### Locating a crystal with a chosen band gap among crystals of three elements

Our target is a band gap of 1.48 eV, within 0.20 eV, among 14 crystals of three elements. Candidates are calculated one at a time with HSEsol in VASP. Before the calculations reported here, each structure was relaxed with PBE.

For guidance we list the known mean atomic mass of each candidate:

| candidate | mean atomic mass (u) |
|---|---|
| Mn3ZnF8 (P2/m) | 31.8 |
| ScBi3O6 (R3) | 76.8 |
| TiNb2N3 (P-3m1) | 45.9 |
| Na4Br3Cl (Pm-3m) | 45.9 |
| YPtBi (half-Heusler) | 164.3 |
| InCuSe2 (I-42d) | 84.1 |
| GdPtBi (half-Heusler) | 187.1 |
| ZrSi3O8 (C2/m) | 25.3 |
| TiSiO4 (Pmma) | 23.3 |
| Zn3WS6 (Fm-3m) | 57.2 |
| GaIn2As3 (Cm) | 87.4 |
| AlGa2Sb3 (Imm2) | 88.6 |
| MgSiO3 (R3c) | 20.1 |
| ZrPtGe (half-Heusler) | 119.6 |

We are guided by earlier results for crystals of three elements, in which a higher mean atomic mass mostly came with a smaller band gap.

The first candidate is GdPtBi, with a band gap of 0.00 eV. The value lies below the target, so we move to YPtBi, whose lower mean atomic mass of 164.3 u should help. It gives 0.00 eV. This is too low, so we turn to a crystal with a lower mean atomic mass: ZrPtGe, whose mean atomic mass is 119.6 u. It gives 1.54 eV. The result falls within the tolerance, so this is the crystal the search was after.